Sheets that contain selenium: selection of a candidate by effective hole mass

Calculations with PBE+D3(BJ), performed in VASP 6.6.1 for one candidate at a time, are used to find which of 13 sheets that contain selenium has an effective hole mass of 0.85 mₑ to within 0.03 mₑ.

Values of the minimum direct gap from earlier calculations are listed below for all candidates.

```
candidate,form,minimum direct gap (eV)
W4Se7S,2 layers,1.47
Pt2Sn2SeS7,single layer,1.83
Sb2Se3,3 layers,0.84
PtSnSeS3,2 layers,1.13
GaTlTeSe,single layer,1.33
TiPt2Se4S2,2 layers,0.49
BiSb3Te2Se4,2 layers,0.51
WMoSe4,4 layers,1.17
Sn5SeS9,2 layers,1.11
Ta2Se5,single layer,0.77
Hf2Sn2Se5S3,2 layers,1.18
InSbSe3,2 layers,0.84
MgIn2Se4,single layer,0.84
```

In earlier results for sheets that contain selenium, the crystals with a larger minimum direct gap mostly also have a larger effective hole mass. The search makes use of this.

The first calculation, for InSbSe3, gives 0.48 mₑ.

This is too low, so a crystal with a larger minimum direct gap is taken next. The choice is Sn5SeS9, with a minimum direct gap of 1.11 eV, and it gives 0.46 mₑ.

The value obtained for Sn5SeS9 runs counter to the rule of thumb and lies further from the target. Other influences besides the minimum direct gap are thus at work, and the search goes on. Since the result is too low, the search moves to a larger minimum direct gap. The candidate GaTlTeSe, whose minimum direct gap is 1.33 eV, gives 3.18 mₑ.

Drawing a straight line through the two most recent results, one expects the target at a minimum direct gap of roughly 1.14 eV. Among those left, PtSnSeS3 (1.13 eV) is nearest, and its result is 0.77 mₑ.

According to a linear estimate based on the last two results, the target corresponds to a minimum direct gap of about 1.14 eV. WMoSe4, at 1.17 eV, is the closest candidate remaining and gives 0.86 mₑ.

The search among the crystals is therefore complete, with this crystal meeting the target of 0.85 mₑ.